An elastic constant C12 of 78.87 GPa, within 6.00 GPa, is to be found among 13 crystals of four elements. Calculations with PET-MAD-S 1.6 in UPET 0.3.1 are carried out for one candidate at a time. Values of the mean nearest-neighbour distance are available from earlier calculations for all candidates and are summarised in the following table.

| candidate | structure | mean nearest-neighbour distance (Å) |
|---|---|---|
| ZrTaNb2N4 | P-6m2 | 2.2067 |
| BaZn2TeC | P3m1 | 2.4049 |
| TaWSiC | P3m1 | 2.3056 |
| NaCu2SbS4 | I-42m | 2.3785 |
| Zr2Hf2AsC3 | R-3m | 2.3529 |
| Al5In2As5P2 | R3m | 2.4482 |
| CsGeI2Br | P4/mmm | 3.1099 |
| YInAg2H8 | I-4 | 1.9094 |
| Na2TiWO6 | P4/mmm | 2.0221 |
| ScAl2BAs4 | P3m1 | 2.3428 |
| Cs2AuSbI6 | P4/mmm | 3.1868 |
| Zr2HfTi2N5 | I4/mmm | 2.1877 |
| MgGePb2N4 | I-4 | 2.0285 |

Earlier results for crystals of four elements show that those with a larger mean nearest-neighbour distance mostly have a lower elastic constant C12. This is used to guide the choice of candidates.

The search begins with ZrTaNb2N4, and its elastic constant C12 is found to be 152.12 GPa. This result is too high, so a crystal with a larger mean nearest-neighbour distance is taken next: Al5In2As5P2, with a mean nearest-neighbour distance of 2.4482 Å. It gives 42.72 GPa. If the last two results are joined by a straight line, the target corresponds to a mean nearest-neighbour distance of about 2.3684 Å. Among the remaining crystals, NaCu2SbS4, at 2.3785 Å, lies nearest. It yields 48.78 GPa. The value is too low. The next candidate is therefore TaWSiC, whose mean nearest-neighbour distance is smaller, at 2.3056 Å, and for which 109.27 GPa is obtained. Since the value exceeds the target, a candidate with a larger mean nearest-neighbour distance is chosen, namely Zr2Hf2AsC3 (2.3529 Å). The calculation yields 84.17 GPa. The target of 78.87 GPa is met within the tolerance, and the search among the crystals ends here.